### Adjustment of thickness of a film with (10-10) faces for a prescribed mean nearest-neighbour distance of LiC6 (P6/mmm)

Sought: the thickness of a film with (10-10) faces that gives LiC6 (P6/mmm) a mean nearest-neighbour distance of 1.462 Å, within 0.003 Å. All runs were made with r2SCAN in the unnamed plane-wave code. No settings other than 3.7, 7.5, 11.2 and 14.9 Å were considered in the calculations.

The search is started at 7.5 Å, where 1.483 Å is obtained.

The value is too high. Since one run does not show which way to go, a second run is made at 11.2 Å. It gives 1.508 Å.

The direction of the last step proved wrong, and the setting is changed to 3.7 Å, on the other side. This gives 1.463 Å.

This value lies within the tolerance, so the search was concluded after three runs.

A complete record of the runs, arranged in the order in which they were made, is given in the table below.

```
thickness (Å)  mean nearest-neighbour distance (Å)
7.5                                          1.483
11.2                                         1.508
3.7                                          1.463
```